The aim is to find, by calculation with PBEsol in Quantum ESPRESSO, the biaxial strain in the (001) plane for which the volume per atom of MnCoNiPt (Pmmm) equals 11.7 Å³ within 0.1 Å³. Calculations are available at -1.5, 0, +1.5 and +3 % and at no other settings.

The first run, at 0 %, gives 11.9 Å³.

So far the result is too high. It is known that stretching a crystal usually gives it more volume, and this points the search toward −1.5 %. The value there is 11.7 Å³. This lies within the tolerance of the target, and the search ends after two runs.